This section asks one question. What thickness of a film with (11-20) faces gives HgZnTe2 (R3m) a minimum direct gap of 0.785 eV, within 0.040 eV? Runs with PBE in Quantum ESPRESSO settle it. Only the settings 4.5, 6.8, 9.1 and 11.3 Å are available for runs.

We start at 4.5 Å. The result is 1.661 eV. The search started from an extreme setting. That run gave a value that was too high. All remaining settings therefore lie on one side. The next choice was 6.8 Å, which gave 1.020 eV. The direction was right, the step too short. A run at 9.1 Å goes further and gives 1.011 eV. The last step went the right way but not far enough. So the next run is at 11.3 Å, further on. It gives 0.796 eV. This matches the target within the tolerance, so the search ends after four runs.